Which of 12 crystals of space group Cmmm has a longitudinal speed of sound of 6.91 km/s, within 0.09 km/s? We calculate longitudinal speed of sound for one candidate at a time, at the MACE-MPA-0 level with MACE. For each candidate, the mean nearest-neighbour distance from earlier calculations is shown below.

```
candidate	mean nearest-neighbour distance (Å)
CoNi2Pd	2.580
CoCu2Pt	2.602
ZrV3N4	2.079
BaSrHf2O6	2.234
AlW7	2.712
MgZnO2	1.968
Hf2SiGeO8	1.878
ScNi4Pt	2.471
Mn3Co2IrGe6	2.471
CeNi4Sn	2.545
NaLaHf2O6	2.174
GaFe5	2.488
```

Among crystals of space group Cmmm, a larger mean nearest-neighbour distance has mostly gone with a lower longitudinal speed of sound in earlier results. The choice of candidates follows this trend.

The calculation for MgZnO2 comes first and returns 6.02 km/s. Next is Hf2SiGeO8, whose mean nearest-neighbour distance of 1.878 Å is smaller. Its result is 6.94 km/s. Matching the target of 6.91 km/s, this crystal is the one sought, found after two runs.